## Selection of a crystal from crystals of space group Pm by its minimum optical phonon frequency

For 8 crystals of space group Pm, the aim is to find one with a minimum optical phonon frequency of 117.07 cm⁻¹ (tolerance 3.00 cm⁻¹). The minimum optical phonon frequency was obtained one candidate at a time, using MACE-MPA-0 in MACE. For each candidate, mean nearest-neighbour distance is already known from earlier calculations and is listed here:

```json
[
  {"candidate": "PdPtRu2Si4", "mean nearest-neighbour distance (Å)": 2.4274},
  {"candidate": "In4Te2SeS", "mean nearest-neighbour distance (Å)": 2.7248},
  {"candidate": "CdSnH2O4", "mean nearest-neighbour distance (Å)": 1.4379},
  {"candidate": "MnCo2Pd5", "mean nearest-neighbour distance (Å)": 2.6015},
  {"candidate": "HfTiMo2N2", "mean nearest-neighbour distance (Å)": 2.0938},
  {"candidate": "NiAg2PtSi4", "mean nearest-neighbour distance (Å)": 2.3900},
  {"candidate": "TaPt4MoSi6", "mean nearest-neighbour distance (Å)": 2.4549},
  {"candidate": "TiSi2SnO8", "mean nearest-neighbour distance (Å)": 1.8596}
]
```

Earlier results for crystals of space group Pm indicate that those with a larger mean nearest-neighbour distance mostly have a lower minimum optical phonon frequency, and the choice was guided by this. The search begins with HfTiMo2N2. Its minimum optical phonon frequency comes out as 85.67 cm⁻¹. As the result is below the target, TiSi2SnO8 was chosen next for its smaller mean nearest-neighbour distance (1.8596 Å). This gives 118.10 cm⁻¹. The result lies within tolerance, so this is the crystal being searched for.